The search covers 11 point defects in crystals that contain selenium, with the aim of finding a change in volume per atom of 0.961 % (tolerance 0.200 %). Candidates were calculated one after another with r2SCAN+D3(BJ) in the unnamed code. Values of the distance to the site's neighbours from earlier calculations are collected below for all candidates.

```
candidate    crystal structure                      defect  mean distance to neighbours (Å)
Zr2Hf3Se7S3               P3m1  Cl-doped, cell of 45 atoms                           2.7184
TaNb3Se4S4                P3m1                       25% N                           2.0936
NbWSe4                   P-6m2   V-doped, cell of 24 atoms                           2.5021
Ga8Se5S3                  P3m1   P-doped, cell of 48 atoms                           2.3197
PtSe2                CdI2 type  Be-doped, cell of 27 atoms                           2.4395
Sb8Se3                    R-3m  Br-doped, cell of 33 atoms                           3.0940
ZrSnSe2S2                 P2/m  Bi-doped, cell of 24 atoms                           3.0664
Sn2SeS3                   R-3m  Br-doped, cell of 24 atoms                           2.8713
Hf2SeS3                   P3m1  As-doped, cell of 24 atoms                           2.6321
SiSe2                     Ibam   V-doped, cell of 36 atoms                           2.3385
TaSe2                 P6_3/mmc                      25% Sb                           2.9769
```

The choice of candidates relied on earlier results for point defects in crystals that contain selenium, in which the change in volume per atom is mostly larger where the distance to the site's neighbours is larger.

1. The first candidate is As-doped Hf2SeS3, with a change in volume per atom of -0.457 %.
2. Too low. Moving to a larger distance to the site's neighbours, the next candidate is Br-doped Sn2SeS3 (2.8713 Å), which yields 0.430 %.
3. The linear estimate from the last two results is a distance to the site's neighbours of about 3.0145 Å. The closest remaining candidate is TaSe2 with 25% Sb, with 2.9769 Å, and it yields 1.019 %.

With 1.019 %, TaSe2 with 25% Sb satisfies the target of 0.961 %. In total, three runs were made.